# Adjusting biaxial strain in the (001) plane to set the volume per atom of MgZnSn4O10 (Amm2)

Objective: find the biaxial strain in the (001) plane at which the volume per atom of MgZnSn4O10 (Amm2) reaches 12.807 Å³ within 0.030 Å³. Each run is a PBEsol calculation in VASP. Runs are available only at the following settings: -2, -1, 0, +1 and +2 %.

At 0 %, the calculated value is 13.144 Å³.

The current result is too high. It is known that stretching a crystal usually gives it more volume. Accordingly, -1 % is chosen next. Result: 12.982 Å³.

Assuming a linear dependence between the last two runs gives -2.1 %. The closest setting available, -2 %, yields 12.822 Å³.

The search is terminated: the tolerance is satisfied after three runs.